### Finding the strain along [0001] under uniaxial stress that gives Si3N4 (P31c) the wanted band gap

We're searching for the strain along [0001] under uniaxial stress that gives Si3N4 (P31c) a band gap of 4.484 eV, plus or minus 0.010 eV, by running PBEsol in VASP 6.6.1 at several settings. Runs exist for -1.5, -1, -0.5 and 0 %. Those are the only settings we can pick from.

Our first setting is 0 %, and it gives 4.541 eV. So the opening run was at the edge of the range, and it gave too high a value. There is no room to go further out, which means every remaining candidate is on one side. We take -0.5 % next and get 4.478 eV. This result is within the tolerance, which ends the search. An interpolation between the runs puts an exact 4.484 eV at roughly -0.452 %.